One of 11 crystals that contain aluminium is wanted whose Young's modulus is 265.51 GPa within 8.00 GPa. The Young's modulus comes from PET-OMat-S runs in UPET 0.3.1, one crystal per run.

Previous calculations provide the formation energy for each candidate, shown in the table.

```
candidate	structure	formation energy (eV/atom)
Ta2AlC	R3m	-0.55
AlGaInTe3	C2/m	-0.26
Al2Cu	antifluorite	-0.19
Al4As2PN	R3m	-0.47
TiNbAl2Ru4	Pmm2	-0.38
TiAlAg2	P4/mmm	-0.04
Hf4AlGeC2	P-6m2	-0.79
Al5Ga2InN8	P-42m	-1.00
GaAlSb2	P2/m	-0.04
Al8CoNi5Cu2	Cmmm	-0.54
Al4In2AsP5	P3m1	-0.45
```

Guide for the choice: in earlier results for crystals that contain aluminium, the Young's modulus was mostly lower where the formation energy was higher.

We start with Al4As2PN and obtain 83.61 GPa. The value falls short of the target, so the next candidate has a lower formation energy. Al5Ga2InN8, at -1.00 eV/atom, gives 270.38 GPa. The crystal fits the target 265.51 GPa. The search is finished.